# Finding the pressure that gives MgZn2Cd2S5 (R3m) the lattice parameter a we want

This example shows how to search for the pressure that brings the lattice parameter a of MgZn2Cd2S5 (R3m) to 3.928 Å, within 0.006 Å. Each run is a PBE calculation in the unnamed plane-wave code. We are limited to a fixed set of settings here, namely 0, 2, 4 and 6 GPa, so no other values can be chosen.

The first run, at 0 GPa, gives 4.012 Å. So far the value is too high. Since pressure usually shortens the lattice parameters, the next setting to try is 4 GPa, which gives 3.926 Å. The result is close enough to the target value of 3.928 Å, so no further runs are needed. Interpolating between the runs we have made, exactly 3.928 Å corresponds to about 3.91 GPa.